Among 13 crystals that contain germanium, which reaches a maximum zone-centre phonon frequency without LO shift of 261.75 cm⁻¹ to within 20.00 cm⁻¹? MACE calculations with MACE-MPA-0, one candidate at a time, will tell. The mean nearest-neighbour distance of each candidate is known from earlier calculations:

```
candidate      structure  mean nearest-neighbour distance (Å)
LuGaGe             P-6m2                               2.6391
GeSn4C3             Amm2                               2.2629
MoSiGe                Cm                               2.6145
Ni4Pd4Si5Ge3          Pm                               2.3671
SiGe              P2_1/m                               2.3873
HfGa4Si2GeO14         Cm                               1.7589
GePb2C             P-4m2                               2.4638
Ta4GeSnC4           P3m1                               2.1379
Cd2GeSn2O8          C2/m                               2.0189
Ti2GeSnO6         P4/mmm                               2.1139
SrGe6N8             Imm2                               1.9029
Si3Ge3SnC             Cm                               2.1498
Ge4Te2SeS           P2/m                               2.8336
```

Among crystals that contain germanium, a larger mean nearest-neighbour distance has mostly gone with a lower maximum zone-centre phonon frequency without LO shift in earlier results, and the search uses this. Starting with Cd2GeSn2O8, the maximum zone-centre phonon frequency without LO shift comes out at 699.32 cm⁻¹. Since that is too high, MoSiGe, with a larger mean nearest-neighbour distance of 2.6145 Å, is next. Result: 363.20 cm⁻¹. A straight line through the last two results puts the target at a mean nearest-neighbour distance of about 2.7943 Å. Nearest among the rest is Ge4Te2SeS (2.8336 Å), which gives 176.23 cm⁻¹. A straight line through the last two results gives a target mean nearest-neighbour distance of about 2.7334 Å. LuGaGe, at 2.6391 Å, is the closest one left and yields 268.01 cm⁻¹. This crystal is the one sought, and the search ends here.